Calculations with MACE-MPA-0 in MACE 0.3.16 were used to find the biaxial strain in the (001) plane at which the volume per atom of Ti8BiO7 (Cmmm) came to 12.926 Å³, to within 0.030 Å³. Runs were available for -1.2, 0, +1.2 and +2.4 %, and only for these.

The first run, at 0 %, gave 12.732 Å³. It is known that stretching a crystal usually gives it more volume. With the value too low, +2.4 % was chosen next and gave 13.144 Å³. The straight line through the last two points crossed the target at about +1.1 %. At +1.2 %, the nearest setting, the result was 12.935 Å³. This lay close enough to 12.926 Å³, and the search was ended after three runs.

The runs described above are listed below in the order in which they were carried out.

```
strain (%)  volume per atom (Å³)
0                         12.732
2.4                       13.144
1.2                       12.935
```